Using GPAW with PBE, we search for the strain along [001] under uniaxial stress that brings the minimum direct gap of Ba2HfTiO6 (Amm2) to 3.18 eV within 0.01 eV. Runs can be carried out only at -2.4, -1.2, 0, +1.2 and +2.4 %, with no intermediate settings.

The first run, at −2.4 %, gives 3.01 eV.

The first run used a setting at one end of the available range and gave a value below the target, so only settings on one side remain. The next run, at −1.2 %, gives 3.12 eV.

Linear estimation from the two latest runs gives about −0.5 %. The nearest available setting is 0 %, which returns 3.18 eV.

The search is complete after three runs, since this value matches the target within the tolerance.